Using LDA in VASP, we calculate the work function of 11 films that contain magnesium one after another until one reaches 3.68 eV within 0.03 eV.

Earlier calculations report the mean nearest-neighbour distance of all candidates, and the table below summarises these values.

```
candidate         crystal structure                     film  mean nearest-neighbour distance (Å)
MgTiB4(11-20)                P6/mmm                    7.5 Å                                 1.90
LuMg3(111)               Cu3Au type                    7.8 Å                                 3.16
LiMg2Sn(010)                     Cm                    8.1 Å                                 2.87
CaMg2Sn3(100)                     –  11 Å, Ca at the surface                                 2.92
MgSn(100)                      Pmmn                    5.3 Å                                 2.90
MgAl4Cu(001)                      –  13 Å, Mg at the surface                                 2.63
MgAl2Ru3(110)                     –  12 Å, Mg at the surface                                 2.55
Mg2PtSi(10-10)             P6_3/mmc                   11.0 Å                                 2.54
Mg5Al6Cd4(11-20)                  –   7 Å, Cd at the surface                                 2.87
MgAl2InSi2(100)              Pmn2_1                    7.9 Å                                 2.61
Mg2Ni(101)                   I4/mcm                    7.9 Å                                 2.46
```

In earlier results for films that contain magnesium, the work function is mostly smaller where the mean nearest-neighbour distance is larger. This guides which candidate we examine next.

The search begins with CaMg2Sn3(100), which yields 2.95 eV.

The value falls short of the target, and we choose Mg2PtSi(10-10), whose mean nearest-neighbour distance is smaller at 2.54 Å. It gives 3.89 eV.

A linear estimate from the last two points suggests a mean nearest-neighbour distance near 2.62 Å. The closest remaining candidate is MgAl4Cu(001), at 2.63 Å, giving 3.66 eV.

We reach the target with MgAl4Cu(001), at 3.66 eV, after three runs in total.